This search goes through 17 crystals of space group C2/m that contain selenium to find a density of states near the Fermi level of 0.45 states/eV per atom, within 0.02 states/eV per atom. One candidate is calculated at a time, using PBE+D3(BJ) in GPAW.

For each candidate, the volume per atom is already known from previous calculations. The table lists these values.

| candidate | volume per atom (Å³) |
|---|---|
| VPt2Se6 | 20.0 |
| ScNbSe2S2 | 22.0 |
| PtSnSe4 | 22.8 |
| ZrHfTe2Se2 | 26.6 |
| TaSe2 | 20.9 |
| HfTaSe4 | 22.4 |
| Ta2PdSe6 | 21.3 |
| ZrSnSe4 | 25.1 |
| HfVSe4 | 21.7 |
| HfSnSe4 | 25.1 |
| NbPt2Se6 | 21.2 |
| HfNbSe4 | 22.2 |
| TaPtSe2S2 | 20.1 |
| HfSnSe2S2 | 23.8 |
| NbPtSe4 | 21.3 |
| TiSnSe4 | 23.2 |
| Hf3Te2Se2S2 | 25.5 |

Among crystals of space group C2/m that contain selenium, a larger volume per atom mostly goes with a lower density of states near the Fermi level, according to earlier results. The search uses this as a guide.

The first calculation, for Ta2PdSe6, gives 0.16 states/eV per atom. The value lies below the target, so the next candidate needs a smaller volume per atom. VPt2Se6, with 20.0 Å³, gives 0.46 states/eV per atom. That matches the target of 0.45 states/eV per atom, so this is the crystal sought. The search stops here.